The question was which of these 11 crystals that contain scandium reaches a reflectance at 589 nm of 41 %, give or take 1 %. I worked through them one by one with PBEsol in VASP.

Earlier calculations give the minimum direct gap for each candidate, as follows:

```json
[
  {"candidate": "YScC3N6 (Cm)", "minimum direct gap (eV)": 2.23},
  {"candidate": "ScN (zinc blende)", "minimum direct gap (eV)": 2.35},
  {"candidate": "Sc2In2As3F3 (C2)", "minimum direct gap (eV)": 0.17},
  {"candidate": "ScCuS2 (P-4m2)", "minimum direct gap (eV)": 1.77},
  {"candidate": "Sc2In2P3F3 (C2)", "minimum direct gap (eV)": 0.45},
  {"candidate": "LaScAl2O6 (P-3m1)", "minimum direct gap (eV)": 3.89},
  {"candidate": "Sc2Ge2O7 (C2/m)", "minimum direct gap (eV)": 4.40},
  {"candidate": "Sc2In2N3F3 (C2)", "minimum direct gap (eV)": 1.97},
  {"candidate": "ScAg2BiS4 (P2/m)", "minimum direct gap (eV)": 1.19},
  {"candidate": "ScCuS2 (I-42d)", "minimum direct gap (eV)": 1.33},
  {"candidate": "La2ScAlO6 (R-3)", "minimum direct gap (eV)": 4.43}
]
```

From what we already know about crystals that contain scandium, a lower reflectance at 589 nm usually comes with a larger minimum direct gap. That guided the next pick. First up was LaScAl2O6, at 13 %. That was too low. I tried Sc2In2P3F3 next, with a minimum direct gap of 0.45 eV, which is smaller, and found 36 %. As the last result was too low, the search moved to a smaller minimum direct gap and took Sc2In2As3F3 (0.17 eV), giving 41 %. That makes this the crystal I was after, matching 41 % closely enough.